**Finding the pressure at which AlGaPN (R3m) reaches a target mean nearest-neighbour distance**

The question addressed here is which pressure brings the mean nearest-neighbour distance of AlGaPN (R3m) to 2.053 Å, to within 0.002 Å, and it is answered by a series of r2SCAN calculations with the unnamed code. Runs are available at 0, 2.5, 5 and 10 GPa and at no other setting.

The search opens with a run at 0 GPa, which gives 2.063 Å.

As the current result is too high and pressure usually brings the atoms closer together, the search continues on the side this indicates, with 2.5 GPa. That run gives 2.052 Å.

That is close enough to the target, so the search stops at this point, having taken two runs.

If the runs are interpolated, the setting at which the value is exactly 2.053 Å comes to about 2.27 GPa.